Adjusting pressure to reach a given density in HfSiC2 (P3m1)

Task: find the pressure at which the density of HfSiC2 (P3m1) reaches 7.55 g/cm³, within 0.01 g/cm³. Calculations with PBEsol in VASP answer this. Runs are possible only at 0, 2, 4 and 6 GPa.

The first run, at 0 GPa, gives 7.39 g/cm³. The value is too low. Since pressure raises the density, the next run uses 2 GPa, which gives 7.47 g/cm³. A linear estimate from the last two runs puts the target at about 4.0 GPa. The run at 4 GPa, the closest setting, gives 7.55 g/cm³. With this result inside the tolerance, the search ends. It took three runs.